For Cd4Te2SeS (P3m1), we search for the biaxial strain in the (0001) plane that brings the minimum direct gap to 0.778 eV, accepting any result within 0.005 eV. All runs use HSE06@PBE in GPAW. The structures were not relaxed with the method used for these calculations. They come from an earlier relaxation with r2SCAN. Runs are available at -0.75, 0, +0.75 and +1.5 % and at no other settings.

At +1.5 %, the starting point, the calculation yields 0.883 eV. With the first run at a limit of the range and its value too high, the remaining choices all lie on one side. The run at +0.75 % yields 0.850 eV. At −0.75 %, the available setting closest to the linear estimate of −0.89 % from the last two runs, the result is 0.777 eV. That is within the tolerance, and the search stops here, after three runs in total.